Goal: find the biaxial strain in the (0001) plane at which the minimum direct gap of AlGa3In2Sb6 (P3m1) equals 0.26 eV to within 0.01 eV. Method: HSEsol calculations in VASP. Before these calculations, the structures had been relaxed with r2SCAN, which is a different method. Only the following settings can be used in a run: -0.5, 0, +0.5 and +1 %.

The first run, at 0 %, gives 0.34 eV. Too high. A single run does not say which way to change the setting, so the next run is at +0.5 %. It gives 0.26 eV. The value is close enough to the target of 0.26 eV, so no further run is needed.